### Finding a target minimum direct gap among crystals of three elements

Among 9 crystals of three elements, we want one whose minimum direct gap is 2.0 eV, within 0.1 eV. The minimum direct gap is calculated for each candidate in turn, with LAK in VASP. All structures used here come from an earlier relaxation with rev-vdW-DF2. Each candidate's mean atomic mass is known beforehand and is listed here.

\begin{tabular}{lrr}
\hline
candidate & structure & mean atomic mass (u) \\
\hline
SrIBr & P3m1 & 98.14 \\
GePb3O4 & Cm & 94.78 \\
WMoO6 & Pmc2\_1 & 46.97 \\
Sc2Ge2Se5 & P-3m1 & 70.00 \\
WMoTe4 & P-3m1 & 131.70 \\
MgSnO2 & P4mm & 43.75 \\
PdSeO3 & P2\_1/m & 46.68 \\
Pb2SeS & P4/nmm & 131.36 \\
ScB5N6 & Cm & 15.25 \\
\hline
\end{tabular}

For crystals of three elements, earlier results point to a trend: as the mean atomic mass goes up, the minimum direct gap mostly goes down. So a higher mean atomic mass suggests a smaller minimum direct gap, and we pick accordingly.

The first candidate is Sc2Ge2Se5, and its minimum direct gap comes out at 1.2 eV. That is too low, so we move to a crystal with a lower mean atomic mass: MgSnO2, at 43.75 u. It gives 2.1 eV. That matches the target of 2.0 eV, and the search ends with this crystal.